Selecting from crystals of three elements by effective electron mass

The question is which of 15 crystals of three elements has an effective electron mass of 2.812 mₑ, within 0.030 mₑ. The effective electron mass is calculated for one candidate at a time with PBEsol in VASP. Earlier calculations provide the minimum direct gap for every candidate. These values are given in the following table.

```
candidate,structure,minimum direct gap (eV)
Ga2CdS4,Cccm,0.98
W3SeO12,Pmm2,1.03
Mg3ZnSe4,Cmmm,0.64
KBrO4,I4_1/a,3.22
Sc4GeO8,C2/m,3.56
Cs2Sn2O3,R-3m,0.84
KCuTe,P4/nmm,0.71
LaLuSe3,C2/m,0.98
Zn5TeSe4,I-4m2,0.99
KInTe2,I4/mcm,1.14
Li7AgO4,Cm,2.12
NaLi2O3,Amm2,2.51
Al5In2P7,R3m,1.83
B2CS,R3m,2.78
YTaO4,P4/nbm,4.18
```

In earlier results for crystals of three elements, the effective electron masses and minimum direct gaps mostly rise together: a larger minimum direct gap goes with a larger effective electron mass. The search draws on this.

The first candidate is Al5In2P7, with a calculated effective electron mass of 0.349 mₑ.

Since the value falls short of the target, the next candidate should have a larger minimum direct gap. The calculation for Sc4GeO8, whose minimum direct gap is 3.56 eV, gives 0.821 mₑ.

Because the result lies below the target, the choice falls on a crystal with a larger minimum direct gap, namely YTaO4 (4.18 eV). The calculated value is 2.801 mₑ.

With this result inside the tolerance, the search identifies this crystal as the one sought.